**A wanted volume per atom for Ti2SnPbO6 (P4/mmm) by adjusting the pressure**

Sought: the pressure that brings the volume per atom of Ti2SnPbO6 (P4/mmm) to 12.00 Å³, within 0.02 Å³. Each run uses PBE in VASP 6.6.1. Runs are restricted to 0, 1.5, 3, 4.5 and 6 GPa, and the search is confined to these settings.

First, 0 GPa: the run gives 12.40 Å³. It is known that pressure lowers the volume per atom. Because the current value is too high, the next run used 3 GPa and obtained 12.19 Å³. The last two runs, joined by a straight line, point to about 5.7 GPa. At 6 GPa, the nearest available setting, the result is 12.01 Å³. That result is within the tolerance, and the search stops after three runs.